# Setting the share of O replaced by Cl so that NaCoO2 (R-3m) has the required lattice parameter c

Which share of O replaced by Cl gives NaCoO2 (R-3m) a lattice parameter c of 15.8265 Å, within 0.0700 Å? Runs with PET-OMat-S in UPET settle this. Restrict the search to 0, 7.14, 12.5 and 25 %, since these are the only settings at which runs can be carried out.

At 25 % the result is 17.2407 Å. The first run, at the outermost setting, gave a value that is too high. With that, the search can only move in one direction. Next comes 12.5 %, with a result of 16.6553 Å. Continuing in the same direction, at 7.14 % the result is 16.0822 Å. Right direction, but not far enough. The next run, at 0 %, gives 15.7940 Å. That is close enough to the target, so we stop here.

Below is a summary of every run, listed in the order in which it was done.

| share replaced (%) | c (Å) |
|---|---|
| 25 | 17.2407 |
| 12.5 | 16.6553 |
| 7.14 | 16.0822 |
| 0 | 15.7940 |